## Finding the pressure at which Ni2BrN (P3m1) reaches a target Fermi velocity

For Ni2BrN (P3m1), which pressure brings the Fermi velocity to 2.389 ×10⁵ m/s? We accept a result within 0.010 ×10⁵ m/s. Calculations are done with PBEsol, using VASP 6.6.1. The setting is limited to a fixed set. It can take 0, 5, 10, 15 and 20 GPa, and nothing in between.

The search begins at 20 GPa, where the value is 2.583 ×10⁵ m/s. The first run used the setting at one end of the range, and its value came out too high. Only settings on one side remain, so 10 GPa is next. It gives 2.464 ×10⁵ m/s. The last two runs define a straight line. It meets the target at roughly 3.7 GPa. At 5 GPa, the nearest setting, we get 2.389 ×10⁵ m/s. Close enough. The search stops after three runs.